For GaIn3Se4 (P3m1), the share of Ga replaced by Al giving an effective hole mass of 0.157 mₑ, to within 0.004 mₑ, was sought through a series of calculations with PBE+D3(BJ) in VASP 6.6.1. At no setting other than 0, 33.3, 66.7 and 100 % was a run possible.

The run at 0 % came first and gave 0.126 mₑ. The value from the first run was too low, and that run had already used a setting at the limit of the range. This left settings on one side only. The run with 66.7 % gave 0.183 mₑ. From the last two runs, a linear estimate placed the target at roughly 36 %. The nearest setting available was 33.3 %, which gave 0.156 mₑ. The result lay within the tolerance around the target of 0.157 mₑ, so no further run was made.